At which pressure does the lattice parameter c of MgGeSn4O6 (P4mm) come to 12.48 Å, to within 0.07 Å? Calculations with rev-vdW-DF2 in VASP are used to answer this. Calculations are available only at the following settings: 0, 1.5, 3, 4.5 and 6 GPa.

A first calculation at 0 GPa returns 13.75 Å. So far the result is too high. It is known that pressure usually shortens the lattice parameters. The search therefore moves to 1.5 GPa, which yields 13.13 Å. A straight line through the last two runs reaches the target at about 3.1 GPa. The nearest available setting is 3 GPa, which gives 12.77 Å. A linear estimate based on the last two results places the target near 4.2 GPa. The closest setting that can be used is 4.5 GPa, and it yields 12.49 Å. This is close enough to the target of 12.48 Å to satisfy the tolerance. The search therefore ends, having required four runs.